The question is which of 11 sheets that contain sulfur has an ionisation energy of 5.73 eV, within 0.04 eV. Candidates were calculated one after another with vdW-DF-cx using SIESTA 5.4.2. The candidates are listed below together with their mean nearest-neighbour distance, as determined in earlier calculations.

<table>
<tr><th>candidate</th><th>form</th><th>mean nearest-neighbour distance (Å)</th></tr>
<tr><td>MoS2</td><td>turned 180°, S over S</td><td>2.41</td></tr>
<tr><td>HfTiS4</td><td>single layer</td><td>2.46</td></tr>
<tr><td>ZrHf2S6</td><td>single layer</td><td>2.54</td></tr>
<tr><td>ZrSn2S6</td><td>single layer</td><td>2.58</td></tr>
<tr><td>Ge2SeS</td><td>2 layers</td><td>2.51</td></tr>
<tr><td>ZrTi2S6</td><td>single layer</td><td>2.44</td></tr>
<tr><td>HfSnS4</td><td>2 layers</td><td>2.56</td></tr>
<tr><td>WMoS4</td><td>2 layers</td><td>2.41</td></tr>
<tr><td>HfS2</td><td>2 layers</td><td>2.54</td></tr>
<tr><td>PtSnS4</td><td>2 layers</td><td>2.44</td></tr>
<tr><td>Sc2Ge2S5</td><td>single layer</td><td>2.60</td></tr>
</table>

The selection was guided by earlier results for sheets that contain sulfur, in which a larger mean nearest-neighbour distance is mostly accompanied by a higher ionisation energy.

The calculation for PtSnS4, taken first, gave 6.14 eV. As the value exceeded the target, MoS2, whose mean nearest-neighbour distance is smaller at 2.41 Å, was calculated next and gave 5.73 eV. Since the result corresponds to the target of 5.73 eV, this crystal was taken as the one sought.